Finding a target density of states near the Fermi level among crystals of space group P4/mmm

Using r2SCAN+rVV10 in VASP, we calculate the density of states near the Fermi level of candidates from a set of 14 crystals of space group P4/mmm, one at a time, until one lies within 0.02 states/eV per atom of 0.69 states/eV per atom. We did not relax the structures with the same method. They had already been relaxed with r2SCAN. The following table gives the known mean atomic mass for each candidate.

| candidate | mean atomic mass (u) |
|---|---|
| ZrTaC2 | 74 |
| La2MgTlAg4 | 117 |
| La2MgInAg4 | 106 |
| HfTiN2 | 64 |
| Sr2NbBiO6 | 57 |
| InAg | 111 |
| GaPt6As | 164 |
| Al2CuRh | 55 |
| SrNb2PbO6 | 58 |
| Ba2ZrRuO6 | 56 |
| BaTa2PbO6 | 80 |
| ZrTaSi2 | 82 |
| Ba2TiNbO6 | 51 |
| ZrTaGe2 | 104 |

The choice is guided by what earlier results show for crystals of space group P4/mmm: where the mean atomic mass is higher, the density of states near the Fermi level is mostly higher as well.

First we calculate ZrTaC2 and get 0.27 states/eV per atom.

Since the result is too low, the next candidate should have a higher mean atomic mass. We take La2MgTlAg4 (117 u) and get 0.69 states/eV per atom.

With this result, the crystal we were after has been found.